A crystal of required effective hole mass, sought among crystals of two elements

Among 13 crystals of two elements, one is sought whose effective hole mass lies within 0.070 mₑ of 3.277 mₑ. The effective hole mass is obtained candidate by candidate from LDA calculations in Quantum ESPRESSO 7.5.

The band gap of each candidate is known from earlier calculations and is listed below.

```
candidate           band gap (eV)
SiS2 (CdI2 type)              1.2
AgBr (rock salt)              0.4
MgSe (rock salt)              1.7
SiSe2 (Fdd2)                  2.1
BSb (zinc blende)             0.7
LiI (rock salt)               4.3
GaP (R-3m)                    0.6
BaF2 (fluorite)               6.7
Si3N4 (Fd-3m)                 3.3
BaS (rock salt)               1.9
GaN (wurtzite)                2.1
SiO2 (P4_12_12)               5.6
CdTe (zinc blende)            0.6
```

Among crystals of two elements, a larger band gap has mostly gone with a larger effective hole mass in earlier results, and the choice is guided by this. SiSe2 is taken first. Its effective hole mass is 1.849 mₑ. The result falls short of the target. The next candidate is therefore SiO2, whose band gap is larger at 5.6 eV, and it yields 1.899 mₑ. The value lies below the target, so BaF2, whose band gap of 6.7 eV is larger, is calculated next, giving 3.283 mₑ. As the value meets the target of 3.277 mₑ within the tolerance, the search ends with this crystal.